The task was to set the biaxial strain in the (010) plane so that HfTiSi2O8 (Pmmm) had a minimum direct gap of 1.83 eV, within 0.02 eV. Calculations with r2SCAN in VASP answered it. Runs were possible only at -4.5, -3, -1.5 and 0 %.

At 0 %, the first run gave 1.96 eV. The first run sat at the edge of the available settings, and its value came out too high. That left one side to search. -3 % came next and gave 1.86 eV. The linear estimate from the last two runs was about -3.9 %. The nearest setting we could use was -4.5 %. There the value was 1.78 eV. The search ended without a match. -4.5 % and -3 % sat next to each other, and the target of 1.83 eV lay between their results. Both missed the tolerance. -3 % was closer and gave 1.86 eV. Straight-line interpolation placed the target near -3.6 %.